### Finding the biaxial strain in the (11-20) plane that gives Li8PbO6 (R-3) a target minimum direct gap

We search for the biaxial strain in the (11-20) plane that sets the minimum direct gap of Li8PbO6 (R-3) to 2.314 eV within 0.010 eV. Each run uses PBEsol in SIESTA 5.4.2. Calculations are available only at -3, -2, -1 and 0 %.

At 0 %, the first calculation yields 2.291 eV. Starting from the end of the range gives a value that falls short of the target. All remaining settings lie on one side. The next choice is -2 %, giving 2.393 eV. The results at -2 % and 0 % bracket the target. The next run uses -1 %, between the two. This yields 2.342 eV. The search ends without a setting inside the tolerance. The target, 2.314 eV, falls between the results of the neighbours -1 % and 0 %. Of these, 0 % is closer, at 2.291 eV. A linear estimate places the target at about -0.5 %.